So, for InSb (I-4m2): which thickness of a film with (100) faces brings its work function to 4.590 eV, to within 0.020 eV? We'll work it out with r2SCAN, using the unnamed code. The runs are limited to 9, 11.9, 14.9 and 17.9 Å, with nothing in between.

First try: 14.9 Å, which gives 4.310 eV. We're under the target. To see which way things go, we try 9 Å, and that gives 4.578 eV. This result meets the target within the tolerance, and with two runs made, we're finished.